A search over crystals of the WC type for a set volume per atom

Exercise: which of 12 crystals of the WC type has a volume per atom of 13.749 Å³, within 0.500 Å³? The volume per atom is calculated with PET-MAD-S 1.6 in UPET, one candidate at a time. Each candidate comes with a known mean atomic mass, shown in the table.

```
candidate  mean atomic mass (u)
CdPb                        160
LiAg                         57
AlCu                         45
HfS                         105
TiS                          40
TaAs                        128
LuMg                        100
MgRu                         63
ZrS                          62
ZrC                          52
ZnPb                        136
TiNb                         70
```

Among crystals of the WC type, a higher mean atomic mass mostly goes with a larger volume per atom. This is known from earlier results, and it guides our choice.

The search begins with MgRu, which gives 15.034 Å³. We are too high. A crystal with a lower mean atomic mass should help. ZrC has 52 u and gives 13.666 Å³. The search ends here, since this crystal is the one we looked for.